# Setting the strain along [001] under uniaxial stress to obtain a given transverse strain for SnSb (rock salt)

For SnSb (rock salt), we search for the strain along [001] under uniaxial stress that gives a transverse strain of −0.10 %, within 0.01 %, using r2SCAN as implemented in VASP. We compute this quantity only at -1, -0.5, +0.5 and +1 %.

The first run, at −0.5 %, gives 0.07 %. Because a crystal that is stretched in one direction usually shrinks across it and the present value is too high, we choose +0.5 % as the next setting. It gives −0.07 %.

We continue in the same direction to +1 %, because the last step did not go far enough, and obtain −0.14 %. Neither +0.5 % nor +1 % yields a result within the tolerance, although the target of −0.10 % lies between them. We report +0.5 % as the closest, with −0.07 %, and a straight line through both results meets the target at about +0.71 %.